The aim is to find, among 10 crystals of four elements, a crystal whose maximum zone-centre phonon frequency without LO shift is within 20 cm⁻¹ of 431 cm⁻¹. Each candidate is calculated in turn with PET-OMat-S in UPET.

Earlier calculations give the following values of volume per atom for the candidates.

| candidate | structure | volume per atom (Å³) |
|---|---|---|
| ZrCoNiSi2 | I-4m2 | 13.648 |
| MnFeNi2P2 | Pmn2_1 | 11.153 |
| RuWCN | P-6m2 | 10.290 |
| TiTa2VC4 | Pmmm | 10.517 |
| AlAuPbAs2 | Pmmm | 28.200 |
| Fe2Ni2PdPt3 | Pmm2 | 13.638 |
| CoNiPdRu | Pmmm | 12.833 |
| Zn4CdAu2Pd | R-3m | 16.238 |
| Zn2PbAsP | P4mm | 24.184 |
| ScAlIn2N4 | I-4m2 | 11.631 |

The choice uses the trend found earlier for crystals of four elements: a larger volume per atom mostly comes with a lower maximum zone-centre phonon frequency without LO shift.

For the first candidate, TiTa2VC4, the maximum zone-centre phonon frequency without LO shift is 732 cm⁻¹. The value exceeds the target, so Zn4CdAu2Pd, with a larger volume per atom of 16.238 Å³, comes next and gives 161 cm⁻¹. A straight line through the last two points gives a volume per atom of about 13.533 Å³. We take Fe2Ni2PdPt3, whose volume per atom of 13.638 Å³ is nearest among those left, and obtain 237 cm⁻¹. A smaller volume per atom should raise the result, so MnFeNi2P2 (11.153 Å³) is calculated next, giving 420 cm⁻¹. The search therefore ends here, with this crystal as the one sought.